**Sr2HfTiO6 (P4/mmm): mean nearest-neighbour distance controlled by pressure**

We sought the pressure at which the mean nearest-neighbour distance of Sr2HfTiO6 (P4/mmm) reaches 2.1270 Å within 0.0010 Å, using optB88-vdW calculations in SIESTA. Calculations are available only at the following settings: 0, 1.5, 3, 4.5 and 6 GPa.

At 0 GPa, the calculation gives 2.1483 Å. Because pressure usually brings the atoms closer together, a value that is too high indicates on which side the target lies. The next run was therefore made at 3 GPa and yielded 2.1369 Å.

Drawing a straight line through the two most recent runs gives an estimate of about 5.6 GPa. The nearest setting available is 6 GPa, which yields 2.1263 Å. The result is within the tolerance, so no further runs were required.

All of the calculations discussed in this section are listed below in the order of execution.

```
pressure (GPa)  mean nearest-neighbour distance (Å)
0                                            2.1483
3                                            2.1369
6                                            2.1263
```